For LuYAl2O6 (I-42m), which pressure gives a change in volume per atom of -4.36 %? A result within 0.30 % counts. We find out with PBE in VASP. Pick from 5, 10, 15 and 20 GPa. Those are the only settings we can run.

We start at 15 GPa. The result is -6.44 %. We are below the target, but one run gives no direction. The second run, at 10 GPa, gives -4.53 %. The search ends here, after two runs, since this result meets the target within the tolerance.